Using Quantum ESPRESSO with PBEsol, we looked for the strain along [111] under uniaxial stress at which BP (zinc blende) attains a bulk modulus of 156.61 GPa, accepting results within 1.00 GPa. Runs are available at -2.4, -1.2, 0, +1.2 and +2.4 % and at no other settings.

At 0 %, the starting point, the result is 169.35 GPa. This is too high. We needed a second point to see which direction helps and chose -2.4 %, which gives 181.69 GPa. From a straight line through the last pair of results, the target should be reached near +2.5 %. The nearest setting available to us is +2.4 %, and it yields 156.80 GPa. This is within the tolerance of the target value, so the search ends here after three runs.